The question is at which pressure the mean nearest-neighbour distance of Na2Te (antifluorite) equals 3.063 Å, to within 0.010 Å. It is answered by PET-OMAD-S calculations carried out in UPET. Runs are available only at the following settings: 0, 1.5, 3, 4.5 and 6 GPa.

The first run is made at 3 GPa and gives 3.016 Å. The current result is too low. It is known that pressure usually brings the atoms closer together. Accordingly, 1.5 GPa is chosen next. Result: 3.069 Å. The result agrees with the target of 3.063 Å within the tolerance. The search is complete after two runs.